Out of 15 crystals that contain zirconium, I looked for one with a formation energy of -1.8773 eV/atom, within 0.1000 eV/atom. Each candidate was calculated in turn using r2SCAN in the unnamed code.

The table below gives the mean atomic mass of every candidate, which was known beforehand.

```
candidate	mean atomic mass (u)
ZrTi4N5 (R-3m)	35
ZrHf2Si4SnO16 (Immm)	39
Ca2ZrSnO6 (I4/m)	39
Zr4C3N (Pm-3m)	52
ZrS2 (Pnma)	52
Ba4CaZr5O15 (Cmmm)	51
SrZrAl2O6 (R32)	33
MgZrInNi2 (Cmmm)	70
Zr2Au (I4/mmm)	126
BaSrZrPbO6 (Pmmm)	62
Zr3TiN4 (Pm-3m)	47
Zr4CN3 (P4/mmm)	52
Zr3Al3C5 (P6_3/mmc)	38
ZrTaNbN3 (P3m1)	68
ZrSnO3 (P4mm)	52
```

Among crystals that contain zirconium, previous results show that the formation energy is mostly higher where the mean atomic mass is higher, so the choice was guided by the mean atomic mass. The first candidate is Zr4C3N, and its formation energy comes out as -1.3355 eV/atom. The value is above the target, so the next candidate has a lower mean atomic mass. This is ZrHf2Si4SnO16 (39 u), which gives -2.8876 eV/atom. The last two results give a linear estimate of about 47 u for the mean atomic mass. Among those left, Zr3TiN4 comes nearest at 47 u, and its result is -1.8918 eV/atom. As this falls within the tolerance, this crystal is the one sought, and no further crystals were examined.